At which share of Sr replaced by Ca does the Debye temperature of SrO (rock salt) reach 665 K, within 10 K? Calculations with PBEsol in VASP answer this question. Runs are restricted to 0, 25, 50, 75 and 100 %, and no intermediate settings can be computed.

Starting at 0 %, the calculation yields 441 K.

Because the opening run already used the outermost setting and came out too low, the search could move in one direction only. The next run used 25 %, with the result 479 K.

At 75 %, beyond the last setting in the same direction, the result is 586 K.

Moving further in the same direction, to 100 %, yields 668 K.

This lies within the tolerance, and the search ends here.